This memo covers a search through 9 crystals that contain magnesium for a minimum direct gap of 0.8 eV, with a tolerance of 0.1 eV. I run PBEsol calculations in VASP on one candidate at a time. Earlier calculations give the formation energy for each candidate, as follows.

| candidate | structure | formation energy (eV/atom) |
|---|---|---|
| MgPb2TeSe2 | Imm2 | −0.64 |
| Mg4Ta2O9 | P3c1 | −2.91 |
| MgTiIn2N4 | P-6m2 | −0.50 |
| MgSnO2 | P3m1 | −1.78 |
| Li2MgGeO4 | C2/m | −2.23 |
| Mg6TeSeS4 | P3m1 | −1.25 |
| Ba2MgTe3 | P-6 | −1.08 |
| Cs2Mg2SbP | P4mm | −0.60 |
| MgCd4Te3Se2 | Imm2 | −0.53 |

Earlier results for crystals that contain magnesium show that those with a higher formation energy mostly have a smaller minimum direct gap. This relation guides the choice among the candidates. For Ba2MgTe3, the first candidate, I get 1.4 eV. That is too high, so the next candidate should have a higher formation energy. I chose MgPb2TeSe2, whose formation energy is −0.64 eV/atom. It gives 0.8 eV. That matches the target of 0.8 eV, and the search ends after two runs.